Which of 10 crystals of space group C2/m that contain sulfur has a density of 2.862 g/cm³, within 0.100 g/cm³? The density is calculated with r2SCAN+rVV10 in VASP 6.6.1, one candidate at a time.

The search is guided by the mean atomic mass, which is known for all candidates:

```
candidate  mean atomic mass (u)
PtSnSe2S2                  89.3
NiPS3                      37.2
CoSbS3                     55.4
MnPS3                      36.4
CoPS3                      37.2
CrPS4                      35.2
CoBiS3                     72.8
CoAsS3                     46.0
VSnS4                      49.6
PtMoS4                     69.9
```

For crystals of space group C2/m that contain sulfur, earlier results indicate that a higher mean atomic mass mostly goes with a higher density. The search uses this relation.

First, CoBiS3 is calculated, with a density of 5.529 g/cm³.

This is too high, so a crystal with a lower mean atomic mass is taken next: CrPS4, with 35.2 u. It gives 2.897 g/cm³.

The search ends here after two runs: this crystal meets the target.